Exercise: the mean nearest-neighbour distance of GaIn3N4 (Pm) as a function of the biaxial strain in the (001) plane

Using UPET 0.3.1 and PET-OMAD-S, we search for the biaxial strain in the (001) plane at which GaIn3N4 (Pm) reaches a mean nearest-neighbour distance of 2.058 Å within 0.002 Å. Calculations are available only at the following settings: -2, -1, 0, +1 and +2 %.

A first calculation at 0 % returns 2.052 Å.

The value so far is too low. Because stretching a crystal usually moves its atoms apart, the next setting should lie on the side this indicates, so we try +1 %. It gives 2.059 Å.

This is within the tolerance, so the search ends.

By interpolation, the setting for exactly 2.058 Å is about +0.86 %.